The aim is to find the share of Te replaced by S at which the lattice parameter a of ZnTe (zinc blende) reaches 6.11 Å, within 0.04 Å. This is determined from PBE+U+D3(BJ) calculations in the unnamed code. Results can be obtained for 0, 25, 50, 75 and 100 %, and for no setting in between or beyond.

A first run at 75 % yields 5.57 Å.
A second run at 100 % is needed to establish the direction, since the first value is too low. It gives 5.39 Å.
A straight line through the last two runs reaches the target at about 0 %. The nearest available setting is 0 %, which gives 6.10 Å.
This run is within the tolerance. No further settings are tried.